### Which of the crystals that contain scandium has the band gap I was after

I searched 9 crystals that contain scandium for a band gap of 3.4 eV, with a tolerance of 0.1 eV, calculating one candidate at a time with PBEsol in ABINIT 10.8.3. I collected the mean nearest-neighbour distance of the candidates from earlier calculations in this table:

```json
[
  {"candidate": "ScInO3", "structure": "R32", "mean nearest-neighbour distance (Å)": 2.0930},
  {"candidate": "Sc2O3", "structure": "P-3m1", "mean nearest-neighbour distance (Å)": 2.0961},
  {"candidate": "ScGaIn2O6", "structure": "R3", "mean nearest-neighbour distance (Å)": 2.0289},
  {"candidate": "Sc6In2O", "structure": "Fm-3m", "mean nearest-neighbour distance (Å)": 2.4002},
  {"candidate": "ScBO3", "structure": "R-3c", "mean nearest-neighbour distance (Å)": 1.5281},
  {"candidate": "YScAl2O6", "structure": "Imm2", "mean nearest-neighbour distance (Å)": 1.9320},
  {"candidate": "ScTaPb2O6", "structure": "Pmm2", "mean nearest-neighbour distance (Å)": 2.0459},
  {"candidate": "YScAlInO6", "structure": "R3", "mean nearest-neighbour distance (Å)": 1.9908},
  {"candidate": "RbScHf2O6", "structure": "P4/mmm", "mean nearest-neighbour distance (Å)": 2.1082}
]
```

I chose the next candidate using a trend from earlier results: for crystals that contain scandium, a larger mean nearest-neighbour distance mostly means a smaller band gap.

1. I started with RbScHf2O6, which gives 1.6 eV.
2. That is too low. The next candidate has a smaller mean nearest-neighbour distance. It is YScAl2O6, at 1.9320 Å, and it gives 3.9 eV.
3. Linearly, the last two results point to a mean nearest-neighbour distance of about 1.9703 Å. The nearest remaining crystal is YScAlInO6 with 1.9908 Å. It comes out at 3.4 eV.

This is the one, and the search ends here.